**The biaxial strain in the (0001) plane at which NiPtTe2 (R3m) reaches a given mean nearest-neighbour distance**

At what biaxial strain in the (0001) plane does the mean nearest-neighbour distance of NiPtTe2 (R3m) come to 2.534 Å, within 0.001 Å? This is answered by calculations with PBE+D3(BJ), carried out in GPAW 26.7.0. The settings covered by the runs are -0.5, 0, +0.5 and +1 %. No other settings can be checked with this data.

A first run is made at 0 %. It gives 2.538 Å. Because stretching a crystal usually moves its atoms apart, a value that is too high tells us which side to search next. The next setting is −0.5 %, with a result of 2.534 Å. That lies close enough to the target of 2.534 Å, so no further runs are needed.